A numerical search through crystals that contain hydrogen for a wanted density

I want to find, among 9 crystals that contain hydrogen, one with a density of 1.8 g/cm³, within 0.2 g/cm³. I compute the candidates one after another with r2SCAN in GPAW 26.7.0.

Known beforehand is the mean atomic mass of each candidate, as listed here:

\begin{tabular}{lrr}
\hline
candidate & structure & mean atomic mass (u) \\
\hline
LiAgPdH2 & Cmcm & 44.65 \\
ZnCuH2 & P4/mmm & 32.74 \\
NaLi3H4 & Pmmm & 5.98 \\
K3NaH4 & Pm-3m & 18.04 \\
HfH2 & fluorite & 60.17 \\
Ba2HgH6 & I4/mmm & 53.48 \\
Li2PdH2 & I4/mmm & 24.46 \\
MgCdB4H16 & Cmm2 & 8.91 \\
ScH2F & P4/mmm & 16.49 \\
\hline
\end{tabular}

I guide the choice by a trend seen in earlier results for crystals that contain hydrogen: those with a higher mean atomic mass mostly have a higher density.

1. I start with Li2PdH2. Its density comes out as 4.1 g/cm³.
2. Since the result exceeds the target, I choose MgCdB4H16, with a lower mean atomic mass of 8.91 u. It yields 1.7 g/cm³.

With this crystal the target is met, and I end the search after two runs.